The question is which pressure gives SnSiO4 (Pmmm) a minimum direct gap of 2.36 eV, to within 0.05 eV. I answered it with PBE+D3(BJ) calculations in CP2K. Runs are only available at 0, 5, 10 and 20 GPa.

At 0 GPa the result is 1.37 eV. Since the starting run used an extreme setting and fell short, everything left lies on one side of it. 5 GPa is next and gives 1.65 eV.

A linear estimate from the last two runs points to about 17.7 GPa, so I ran the nearest setting, 20 GPa: 2.38 eV. That is within the tolerance, so the search stops here.